The search is for a crystal among 10 crystals of space group Cc whose band gap is 0.76 eV, within 0.01 eV. Candidates are calculated one at a time with rev-vdW-DF2 in Quantum ESPRESSO. The following table gives the known mean atomic mass of every candidate.

| candidate | mean atomic mass (u) |
|---|---|
| PtBrCl | 103 |
| WMoS4 | 68 |
| WMoTe4 | 132 |
| SnPHO3 | 33 |
| Ge2SeS | 64 |
| WMoSe4 | 99 |
| GeSnS2 | 64 |
| Hg4Se3S | 134 |
| Ge3SnSe4 | 82 |
| Ge4Se3S | 70 |

Among crystals of space group Cc, a higher mean atomic mass has mostly gone together with a smaller band gap in earlier results, and the choice of candidates follows this trend.

The search starts with WMoS4, which gives 0.91 eV. To bring the value down, a crystal with a higher mean atomic mass is needed. Ge4Se3S, with 70 u, gives 0.75 eV. This crystal meets the target, and the search ends after two runs.